### Screening films with (10-10) faces by surface energy

One at a time, 12 films with (10-10) faces are calculated with PET-OMAD-S in UPET until one reaches a surface energy of 0.41 J/m², within 0.09 J/m².

The mean nearest-neighbour distance of every candidate is known from earlier calculations:

```
candidate             crystal structure    film  mean nearest-neighbour distance (Å)
InP(10-10)                     wurtzite  10.7 Å                                 2.51
YZrN2(10-10)                       R-3m   9.5 Å                                 2.18
SnPb2Te2Se(10-10)                 P-3m1   3.8 Å                                 2.90
Zn(10-10)                           hcp  11.5 Å                                 2.62
CuPtSn2(10-10)                    P-3m1   3.5 Å                                 2.61
Ta2Nb2BC(10-10)                   P-3m1   5.4 Å                                 2.23
MgSn2Br6(10-10)                   P-31m  12.2 Å                                 2.71
Zn3Cd3TeSe3S2(10-10)               P31m  18.9 Å                                 2.42
Sn3Te2Se(10-10)                   P-3m1  15.1 Å                                 2.92
Ga2InP3(10-10)                   P6_3mc  10.2 Å                                 2.37
MgZnCdTe3(10-10)                 P6_3mc  11.6 Å                                 2.69
CuAuSb2(10-10)                    P-3m1   3.7 Å                                 2.63
```

Earlier results for films with (10-10) faces show that a larger mean nearest-neighbour distance mostly goes with a lower surface energy. This guides the choice.

For Zn(10-10), the first candidate, the surface energy comes out as 0.72 J/m². Since the result lies above the target, MgZnCdTe3(10-10) comes next, with a larger mean nearest-neighbour distance of 2.69 Å. Its value is 0.25 J/m². Since the result lies below the target, CuAuSb2(10-10) comes next, with a smaller mean nearest-neighbour distance of 2.63 Å. Its value is 0.41 J/m². That matches the target of 0.41 J/m², so this is the crystal sought. The search ends after three runs.